The aim is to determine at which biaxial strain in the (0001) plane the volume per atom of MoSe2 (R3m) reaches 19.361 Å³, within 0.040 Å³. This is addressed with calculations at the PBE+D3(BJ) level in VASP 6.6.1. Calculations are available only at -1.5, -0.75, 0, +0.75 and +1.5 %.

A first calculation at 0 % yields 19.696 Å³. So far the result is too high. It is known that stretching a crystal usually gives it more volume. The search therefore moves to -0.75 %, and the result there is 19.493 Å³. A linear estimate from the last two runs places the target at about -1.24 %. The run is made at -1.5 %, the nearest available setting, and gives 19.289 Å³. The search ends without a setting that satisfies the tolerance. Settings -1.5 % and -0.75 % are neighbours, and the target of 19.361 Å³ lies between their results. Of these, -1.5 % comes closest, at 19.289 Å³. Interpolating linearly, the target would be reached near -1.24 %.